For Si3C (R3m), the strain along [1-100] under uniaxial stress is sought at which the volume per atom equals 14.343 Å³ within 0.030 Å³. All runs use PBE in VASP 6.6.1. Runs exist for -4.5, -3, -1.5 and 0 % only.

The search begins at 0 %, with a result of 14.834 Å³.

It is known that stretching a crystal usually gives it more volume. With the current value too high, the next run uses -1.5 % and yields 14.683 Å³.

A straight line through the last two runs reaches the target at about -4.9 %. The nearest available setting is -4.5 %, which gives 14.324 Å³.

With that, the result lies within the tolerance, and the search stops after three runs.

In the table that follows, each run is given in the order it was carried out.

```
strain (%)  volume per atom (Å³)
0                         14.834
-1.5                      14.683
-4.5                      14.324
```